This search covers 10 films with (010) faces. The target is an electron affinity of 2.665 eV, with a tolerance of 0.080 eV, and I calculate the candidates singly with vdW-DF in SIESTA. The crystal structures used here had already been relaxed with PBEsol before I ran these calculations. Earlier calculations already provide the band gap of each candidate. I list these values here.

```
candidate,crystal structure,film,band gap (eV)
YVPb2O6(010),Amm2,6.2 Å,2.3
SiGe3Br(010),–,"13 Å, H-capped, Br at the surface",0.4
Ta2O5(010),Pmmn,19.5 Å,0.9
Al2CdSnSb4(010),Cm,11.2 Å,0.5
SiGe3F(010),–,"13 Å, H-capped, F at the surface",0.4
Al3GaS6(010),Cm,7.2 Å,1.5
SiGe3Cl(010),–,"13 Å, H-capped, Cl at the surface",0.4
AlGa3SbAs3(010),Cm,4.1 Å,1.6
AlGaSe3(010),Cm,3.8 Å,1.0
SiGe3H(010),–,"13 Å, H-capped, H at the surface",0.5
```

Earlier results for films with (010) faces show that those with a larger band gap mostly have a smaller electron affinity, and I used this to guide my choice.

First I calculated Al3GaS6(010), and the electron affinity is 4.292 eV. The value is above the target. I therefore chose YVPb2O6(010), with its larger band gap of 2.3 eV, and got 2.639 eV. The calculation for YVPb2O6(010) gives 2.639 eV, which meets the target. I needed two runs.